Runs with PET-OMat-S in UPET were used to locate the pressure at which the mean nearest-neighbour distance of TiGe2O6 (C222) equals 1.735 Å to within 0.001 Å. Calculations can only be done at 0, 2.5, 5 and 7.5 GPa.

At 0 GPa, the first calculation gives 1.760 Å. So far the value is too high. The next setting follows from the fact that pressure usually brings the atoms closer together, which points to 2.5 GPa. Its result is 1.750 Å.

The last step helped but did not go far enough. At 5 GPa, further in the same direction, the result is 1.742 Å. Drawing a straight line through the last two results gives roughly 7.2 GPa. The next run is at 7.5 GPa, the nearest available setting, and gives 1.735 Å. The value is acceptably close to 1.735 Å, so no further runs are needed.

All runs mentioned so far are collected below in the order they were run.

| pressure (GPa) | mean nearest-neighbour distance (Å) |
|---|---|
| 0 | 1.760 |
| 2.5 | 1.750 |
| 5 | 1.742 |
| 7.5 | 1.735 |